**Target elastic constant C44 across crystals of space group P6/mmm that contain iron**

The aim is to find, among 11 crystals of space group P6/mmm that contain iron, one with an elastic constant C44 of 53 GPa, within 3 GPa. Candidates are calculated one by one with PET-OMat-S in UPET. For each candidate, the volume per atom from earlier calculations is as follows:

```
candidate  volume per atom (Å³)
LaFe5                      15.4
ThFe2H2                    11.6
FeB2                        7.3
HfFe6Si6                   12.3
LaFe3Si2                   14.8
FeNiGe2                    14.4
LaFe3Sn2                   19.2
TiFe6Si6                   12.0
ScFe3B2                    10.6
TaFe6Si6                   12.0
FeNiSn2                    17.8
```

Within crystals of space group P6/mmm that contain iron, earlier results indicate that the elastic constant C44 is mostly lower where the volume per atom is larger. This guides which candidate comes next.

Candidate one is LaFe3Si2, at 86 GPa. This is too high, so the next candidate has a larger volume per atom: FeNiSn2, at 17.8 Å³. It gives 48 GPa. This is too low, so the next candidate has a smaller volume per atom: LaFe5, at 15.4 Å³. It gives 52 GPa. That matches the target of 53 GPa, so this is the crystal sought. The search ends after three runs.